# Screening crystals that contain hafnium for a chosen maximum zone-centre phonon frequency without LO shift

The question in this part is which of 13 crystals that contain hafnium has a maximum zone-centre phonon frequency without LO shift of 723.71 cm⁻¹, within 20.00 cm⁻¹, where the maximum zone-centre phonon frequency without LO shift is calculated for one candidate at a time with SevenNet-0 in SevenNet 0.13.0.

The following table gives the mean atomic mass of each candidate, which was known before the search.

```
candidate   structure  mean atomic mass (u)
HfTiW2Si4          Pm                    88
Hf2Nb2SiN5       Immm                    64
HfTaCrN3         Imm2                    76
LiHf5           P-62m                   150
BaHfTi2O6      P4/mmm                    51
Hf4C3O           R-3m                    96
BaSrHfPbO6       Pmm2                    71
HfTiCd2O6        I4/m                    55
HfTi2Nb2N5        R3m                    53
Hf2SiN4         P-3m1                    63
ZrHfN            Cmmm                    95
MgHfB4           Pmmm                    41
Zr4HfC2N3      I4/mmm                    61
```

Previous results for crystals that contain hafnium reveal a tendency for a higher mean atomic mass to accompany a lower maximum zone-centre phonon frequency without LO shift, and the candidates were chosen with this in mind.

I started with Zr4HfC2N3, and its maximum zone-centre phonon frequency without LO shift comes out as 567.84 cm⁻¹. Since the result is too low, I chose a crystal with a lower mean atomic mass next, namely MgHfB4 (41 u), and it gives 724.72 cm⁻¹. That is within the tolerance, which identifies this crystal as the one being searched for.